# Locating a target density within crystals of space group P4_2/mnm

The search concerns which of 10 crystals of space group P4_2/mnm has a density of 6.0 g/cm³ to within 0.1 g/cm³. Candidates are evaluated one by one using PBE in VASP. Known values of the mean atomic mass are given for all candidates in the following table.

```
candidate  mean atomic mass (u)
SiO2                       20.0
Al2TeO6                    30.8
TiO2                       26.6
BeSe                       44.0
MgO                        20.2
CdO                        64.2
MnF2                       31.0
ZrO2                       41.1
Ga3Co                      67.0
SrLi4B2O6                  17.9
```

Earlier results for crystals of space group P4_2/mnm show that a higher mean atomic mass mostly goes with a higher density, and this trend is used to guide the choice of candidates.

1. The first candidate, MnF2, yields a density of 3.8 g/cm³.
2. As the result is too low, CdO is calculated next, its mean atomic mass of 64.2 u being higher. It yields 6.0 g/cm³.

The target of 6.0 g/cm³ is thus met by this crystal, and no further candidates were examined.